# Screening of crystals that contain cadmium for a given formation energy

This search aims to identify, among 11 crystals that contain cadmium, one whose formation energy equals -0.424 eV/atom within 0.030 eV/atom. The formation energy of each candidate is computed individually with PBEsol in GPAW. The mean nearest-neighbour distance of each candidate is known from earlier calculations and is listed below.

\begin{tabular}{lrr}
\hline
candidate & structure & mean nearest-neighbour distance (Å) \\
\hline
ZnCd5Se6 & P-3m1 & 2.7694 \\
Zn2CdHgTe4 & P3m1 & 2.6917 \\
Cd2SeS & R-3m & 2.7356 \\
Cs4CdNi3F12 & R-3m & 2.2295 \\
MnZnCdTe3 & Imm2 & 2.6808 \\
Zn3CdS4 & Pm & 2.3398 \\
K4CdBi2 & R-3m & 3.2257 \\
LiCd7 & P-6m2 & 2.9750 \\
Ga2CdS4 & Ama2 & 2.3145 \\
CdPbO2 & P2\_1/m & 2.1984 \\
Cd3Te2S & P3m1 & 2.6580 \\
\hline
\end{tabular}

The choice of the next candidate is guided by earlier results for crystals that contain cadmium, in which a larger mean nearest-neighbour distance is mostly accompanied by a higher formation energy.

Beginning with Cd2SeS, the calculation yields a formation energy of -0.504 eV/atom.

To bring the result up, a candidate with a larger mean nearest-neighbour distance is needed. The next calculation is for LiCd7, with a mean nearest-neighbour distance of 2.9750 Å, and gives -0.049 eV/atom.

From the last two results, a straight line gives a mean nearest-neighbour distance of about 2.7777 Å as the estimate for the target. The candidate closest to it among those remaining is ZnCd5Se6 (2.7694 Å), for which the calculation gives -0.453 eV/atom.

With this result inside the tolerance, the search identifies this crystal as the one sought.